This search targets a volume per atom of 24.02 Å³, within 0.10 Å³, for HfSeS (P3m1). The variable is the biaxial strain in the (0001) plane, and PBE+D3(BJ) calculations in the unnamed code supply each value. We restrict the runs to -3, -1.5, 0, +1.5 and +3 %, and no intermediate settings are computed.

The search starts at 0 %, where the result is 22.97 Å³. The value so far is too low. Since stretching a crystal usually gives it more volume, the search moves to +3 %, which gives 24.06 Å³. This is within the tolerance of the target value, so the search ends.